Finding the biaxial strain in the (100) plane for a set band gap in NaSbBr2Cl2 (Pm)

This entry finds the biaxial strain in the (100) plane at which the band gap of NaSbBr2Cl2 (Pm) reaches 1.61 eV, within 0.01 eV. Calculations with PBE+D3(BJ) in Quantum ESPRESSO supply each value. Only the settings 0, +1, +2 and +3 % are available for this search.

The search begins at 0 %, which yields 1.80 eV. The first result, from a setting at the end of the range, lies above the target. The remaining settings all lie on one side, and the search picks +2 % from them. This run returns 1.67 eV.

By a linear estimate from the last two runs, the target lies at about +2.9 %. At the nearest setting, +3 %, the result is 1.61 eV. With this result inside the tolerance, the search concludes after three runs.

All runs appear below in the sequence in which they were carried out.

| strain (%) | band gap (eV) |
|---|---|
| 0 | 1.80 |
| 2 | 1.67 |
| 3 | 1.61 |